Aim: among 9 crystals that contain niobium, find one with a formation energy of -0.836 eV/atom, within 0.030 eV/atom. Candidates are calculated one by one with rVV10 in the unnamed plane-wave code. Earlier calculations give the following volume per atom for the candidates.

| candidate | structure | volume per atom (Å³) |
|---|---|---|
| Ta3NbS8 | P-3m1 | 20.0 |
| NbTeS | R3m | 24.1 |
| Nb2Sn3S10 | C2/m | 23.2 |
| Nb2W2Te4SeS3 | P3m1 | 23.6 |
| Nb2WTe2Se2S2 | P3m1 | 23.4 |
| NbBr2O | C2 | 23.2 |
| NbWTe4 | P-6m2 | 27.4 |
| Nb2PdSe2S4 | C2/m | 20.9 |
| NbSbS4 | P-6m2 | 21.8 |

Guide for the search: in crystals that contain niobium, earlier results pair a larger volume per atom mostly with a higher formation energy. First run on Nb2Sn3S10: -0.734 eV/atom. A smaller volume per atom should lower the result. Candidate NbSbS4 (21.8 Å³) gives -0.539 eV/atom. Contrary to the expected trend, NbSbS4 ends up further from the target. The volume per atom does not account for everything. Since the value is above the target, Nb2PdSe2S4 follows, with its smaller volume per atom of 20.9 Å³. It gives -0.856 eV/atom. The target was -0.836 eV/atom, and this crystal meets it. Search stopped after three runs.